Among 8 films that contain oxygen, one with an electron affinity of 0.94 eV, within 0.20 eV, is sought. The electron affinity is calculated for one candidate at a time at the vdW-DF-C09 level with SIESTA. Prior to these calculations, all structures were relaxed with r2SCAN.

Earlier calculations provide the band gap of every candidate, and these values are collected below.

| candidate | crystal structure | film | band gap (eV) |
|---|---|---|---|
| HfSiO4(110) | I4_1/amd | 9.3 Å | 4.435 |
| LiInSi2O6(001) | C2/c | 5.1 Å | 1.139 |
| MgO(11-20) | wurtzite | 5.0 Å | 2.822 |
| Y2HfO5(001) | Cmcm | 10.8 Å | 3.394 |
| SrHfO3(100) | Pnma | 11.6 Å | 3.775 |
| CaLaAlO4(100) | I4mm | 3.7 Å | 3.610 |
| TaAlO4(110) | I4_1md | 6.9 Å | 3.279 |
| HfSnO4(010) | Pnc2 | 4.9 Å | 2.247 |

Among films that contain oxygen, a smaller electron affinity has mostly been found together with a larger band gap in earlier work. The selection is guided accordingly.

The search begins with LiInSi2O6(001), for which an electron affinity of 4.87 eV is calculated.

Since this result is too high, a crystal with a larger band gap is selected next: Y2HfO5(001), with 3.394 eV, which gives 1.07 eV.

This crystal is therefore the one sought, and the search was ended after two runs.